It is asked which of 12 crystals of three elements has an isotopically pure lattice thermal conductivity at 300 K of 17.23 W/(m K), within 3.00 W/(m K). The isotopically pure lattice thermal conductivity at 300 K is calculated with PET-OMAD-S in UPET for one candidate at a time.

Values of the transverse speed of sound are available from earlier calculations for all candidates and are summarised in the following table.

```
candidate  structure  transverse speed of sound (km/s)
InAlN2        Pmn2_1                              3.87
Be4Te3Se       P-4m2                              2.90
KInSe2        I4/mcm                              1.63
In4SbP3        P-43m                              2.33
InCuSe2         P3m1                              1.79
GaInAs2        P-4m2                              2.31
ZnCdSe2         P3m1                              1.89
B3PN2          I-4m2                              8.36
CsYSe2          R-3m                              2.16
RbBiS2          R-3m                              2.09
MgCd2S3         Imm2                              2.04
Ca2MgSe3       P-3m1                              2.89
```

For crystals of three elements, a higher transverse speed of sound has mostly been found to go with a higher isotopically pure lattice thermal conductivity at 300 K in earlier results, and the choice of the next candidate is guided accordingly.

For the first candidate, Be4Te3Se, the calculation gives 66.84 W/(m K). Since the value exceeds the target, a candidate with a lower transverse speed of sound is chosen, namely KInSe2 (1.63 km/s). The calculation yields 1.67 W/(m K). If the last two results are joined by a straight line, the target corresponds to a transverse speed of sound of about 1.93 km/s. Among the remaining crystals, ZnCdSe2, at 1.89 km/s, lies nearest. It yields 4.26 W/(m K). To raise the result, a crystal with a higher transverse speed of sound is required, and GaInAs2, with 2.31 km/s, is selected. It gives 15.74 W/(m K). Since this value lies within the tolerance, the crystal is identified as the one that was sought, four runs having been made in all.